Using the unnamed code with PBEsol, we search for the biaxial strain in the (001) plane at which the maximum zone-centre phonon frequency without LO shift of Mg2C3 (Pnnm) equals 1756 cm⁻¹ within 2 cm⁻¹. Calculations are possible at -3.6, -2.4, -1.2 and 0 %, but not at any setting in between.

The first calculation is made at 0 % and gives 1743 cm⁻¹. At the extreme setting the value is too low. With no setting further out to try, the search has to continue on the opposite side, and −1.2 % is the next candidate. Its result is 1756 cm⁻¹. That is within the tolerance, so the search finishes after two runs.